Searching over the pressure to reach a target mean nearest-neighbour distance for Ti3NiSi4 (Pm)

For Ti3NiSi4 (Pm), we looked for the pressure at which the mean nearest-neighbour distance was 2.4220 Å, give or take 0.0008 Å. We ran PET-OMat-S in UPET 0.3.1 at one setting after another. We could only run calculations at 0, 2.5, 5 and 7.5 GPa, so we limited the search to these settings.

As a starting point we chose 0 GPa. The result was 2.4316 Å. We were too high at this stage. Since pressure usually brings the atoms closer together, we moved to 5 GPa, on the side that should correct this. That run gave 2.4223 Å. That was close enough, and the search ended here.